**Finding the strain along [11-20] under uniaxial stress that gives CdHgSeS (P3m1) a wanted volume per atom**

At which strain along [11-20] under uniaxial stress does the volume per atom of CdHgSeS (P3m1) reach 28.495 Å³, within 0.010 Å³? This is answered with PBE calculations in Quantum ESPRESSO 7.5. The available settings are -1.5, -0.75, 0, +0.75 and +1.5 %. Runs at other values are not possible.

We start at 0 % and obtain 28.399 Å³. So far the result is too low. From physics we know that stretching a crystal usually gives it more volume. Following that, the next run is at +1.5 %, which gives 28.518 Å³.

Since the results at 0 % and +1.5 % bracket the target, we try +0.75 %, which lies in between, and get 28.459 Å³. Settings +0.75 % and +1.5 % are neighbours, and their results bracket 28.495 Å³. Neither is close enough. The nearest result comes from +1.5 % (28.518 Å³). Linear interpolation puts the target near +1.21 %.

Below is the full list of runs, in the same order as they were made.

```
strain (%),volume per atom (Å³)
0,28.399
1.5,28.518
0.75,28.459
```